## Tuning the mean nearest-neighbour distance of SiGe (zinc blende) by biaxial strain in the (110) plane

My aim in this section is to find the biaxial strain in the (110) plane at which SiGe (zinc blende) attains a mean nearest-neighbour distance of 2.377 Å, to within 0.002 Å. The calculations were done with WC, using GPAW 26.7.0. Calculations are available only at the following settings: -1.6, -0.8, 0, +0.8 and +1.6 %.

The run at 0 %, with which I began, gives 2.405 Å. The search has so far produced a value that is too high. As stretching a crystal usually moves its atoms apart, the setting to try next is -1.6 %. Its result is 2.378 Å. With this result inside the tolerance, no further runs are needed. The search took two runs.